The question: at which biaxial strain in its plane does the electron affinity of Hf2Se3S (single layer) reach 5.005 eV, within 0.008 eV? We answer it with SCAN calculations in GPAW. The atomic positions and cells were first relaxed with PBE. Runs are possible only at 0, +1.5, +3 and +6 %.

At 0 %, the first run gives 5.048 eV. The first run used the setting at one end of the range, and its value came out too high. Only settings on one side remain, so +1.5 % is next. It gives 5.005 eV. That is close enough to 5.005 eV. We stop here.